Searching among crystals that contain tin for a chosen estimated Vickers hardness

Among 13 crystals that contain tin, the aim is to find one with an estimated Vickers hardness of 4.7 GPa, within 0.7 GPa. The estimated Vickers hardness is calculated with PBE in VASP 6.6.1, one candidate at a time. For each candidate, earlier calculations provide the bulk modulus. They are summarised below.

| candidate | structure | bulk modulus (GPa) |
|---|---|---|
| GeSn4C3 | P-43m | 90.01 |
| Ge3Sn | P-4m2 | 51.03 |
| SnC7 | P-43m | 264.72 |
| Si5GeSnC5 | R3 | 158.38 |
| Si7Sn | I-42m | 79.25 |
| SiGe2Sn | P-4m2 | 57.17 |
| SiSn | P-3m1 | 49.52 |
| Si3SnC4 | R3m | 181.64 |
| SiSn | zinc blende | 55.42 |
| Si6GeSn | P-42m | 75.25 |
| Si6GeSn | R3m | 75.22 |
| Si2Ge3SnN8 | Pm | 167.48 |
| Si9Sn | R3m | 79.16 |

In crystals that contain tin, the estimated Vickers hardness has mostly increased with the bulk modulus in earlier results. The search relies on this tendency when choosing candidates. The first candidate is Si9Sn. Its estimated Vickers hardness comes out as 7.5 GPa. This result is too high. A crystal with a lower bulk modulus is taken next. This is SiGe2Sn, with a bulk modulus of 57.17 GPa, and it gives 5.8 GPa. The target lies below this value. The next crystal should have a lower bulk modulus, and SiSn (P-3m1), at 49.52 GPa, is chosen. Its result is 3.0 GPa. The target lies above this value. The next crystal should have a higher bulk modulus, and SiSn (zinc blende), at 55.42 GPa, is chosen. Its result is 5.6 GPa. The value exceeds the target, so the search moves to a lower bulk modulus. The next candidate, Ge3Sn, has 51.03 GPa. It yields 5.1 GPa. This is the crystal that was looked for. No further candidate needs to be examined.